The question here concerns ZrO2 (P4_2/nmc): what share of Zr replaced by Sn brings its density to 5.9 g/cm³, give or take 0.1 g/cm³? Calculations with MACE-MPA-0+D3(BJ), carried out in MACE, provide the answer. In answering it, we can draw only on calculations at 0, 25, 50, 75 and 100 %, the settings at which runs are possible.

The first run, at 25 %, gives 6.2 g/cm³. Because the value exceeds the target and one point alone does not reveal the trend, we add a run at 75 %, which yields 6.8 g/cm³. Since the value moved away from the target, we reverse and try 0 %, which gives 5.9 g/cm³. That is within the tolerance around the target of 5.9 g/cm³, which brings the search to an end.